Finding the biaxial strain in the (110) plane at which GaAs (zinc blende) reaches a target maximum zone-centre phonon frequency without LO shift

Calculations with PBEsol in VASP 6.6.1 are used to find the biaxial strain in the (110) plane at which the maximum zone-centre phonon frequency without LO shift of GaAs (zinc blende) equals 260.5 cm⁻¹ within 0.9 cm⁻¹. Runs are restricted to -2, -1, 0, +1 and +2 %, and the search is confined to these settings.

First, 0 %: the run gives 263.2 cm⁻¹. That is too high, and one run does not show which way to go, so a second run follows at +1 %. It gives 260.6 cm⁻¹. That result is within the tolerance, and the search stops after two runs.